This search aimed to find, among 14 crystals that contain calcium, one whose formation energy came within 0.1000 eV/atom of -0.6739 eV/atom. Each candidate was calculated in turn with WC using SIESTA 5.4.2.

The mean nearest-neighbour distance of each candidate was already known from earlier calculations and is listed below.

```
candidate            mean nearest-neighbour distance (Å)
CaHfO2F2 (R3m)                                      2.14
Ca2Zn2S3O (Pmm2)                                    2.42
CaZn5 (P6/mmm)                                      2.66
Ca4ClF7 (Pm)                                        2.28
CaHBr (P6_3/mmc)                                    2.52
CaCd2S3 (Cmmm)                                      2.60
Ca2Mn3O8 (C2/m)                                     1.94
CaSn (Cmcm)                                         3.08
BaCa (CsCl type)                                    3.94
SrCaZr2O6 (I-42m)                                   2.17
SrCaTi2O6 (P4mm)                                    2.05
Ca3Ag3Sb2As (P-62m)                                 2.88
CaHCl (P6_3/mmc)                                    2.45
SrCaZr2O6 (Cmmm)                                    2.17
```

In selecting candidates, I relied on the trend found earlier for crystals that contain calcium: those with a larger mean nearest-neighbour distance mostly showed a higher formation energy. Starting with Ca4ClF7, the formation energy was found to be -3.9480 eV/atom. This was too low, so a crystal with a larger mean nearest-neighbour distance was tried next: CaSn, with a mean nearest-neighbour distance of 3.08 Å. It gave -0.7366 eV/atom. With this result the crystal being looked for had been found, after two runs.